## Adjusting biaxial strain in the (0001) plane to reach a set in-plane stress for ZrNbN2 (P-6m2)

At which biaxial strain in the (0001) plane does the in-plane stress of ZrNbN2 (P-6m2) come to 10.09 GPa, within 2.00 GPa? This is determined by calculations with r2SCAN in the unnamed plane-wave code. Runs can only be made at the following settings: -3, -1.5, +1.5 and +3 %.

A first run at −3 % gives a value of −21.76 GPa.
Status: the value is too low. It is known that more stretching needs more tensile stress. Setting +1.5 % lies on the side this indicates, and its result is 9.16 GPa.
This is within tolerance of the target, and the search ends.